Which of 12 crystals that contain bismuth has a mean nearest-neighbour distance of 2.217 Å, within 0.040 Å? We answer this by calculating the mean nearest-neighbour distance of one candidate after another with PBE in the unnamed code. For each candidate, the mean atomic mass is available in advance, as listed below.

```
candidate  structure  mean atomic mass (u)
Ga4InBi5         R3m                 143.9
Pt4BiSb7          R3                 153.5
MnSnBi2O6         Cm                  68.8
CuBiCl4         Cmmm                  69.1
AlInBiAs         R3m                 106.4
LaInBi        I4_1md                 154.2
LaAl2BiO6      P-3m1                  49.8
Cd2Bi       P6_3/mmc                 144.6
AlInBiP         P3m1                  95.4
NbBiSe4         Cmmm                 103.0
LiHf2BiO6     P4/mmm                  66.9
Ca2NbBiO6     P4/mmm                  47.8
```

Among crystals that contain bismuth, a higher mean atomic mass mostly goes with a larger mean nearest-neighbour distance, according to earlier results. The search uses this trend.

Cd2Bi is calculated first and gives a mean nearest-neighbour distance of 3.107 Å. Being above the target, the result calls for a lower mean atomic mass. The next candidate, Ca2NbBiO6 at 47.8 u, gives 2.229 Å. With a result matching 2.217 Å, this crystal is the one sought, identified after two runs.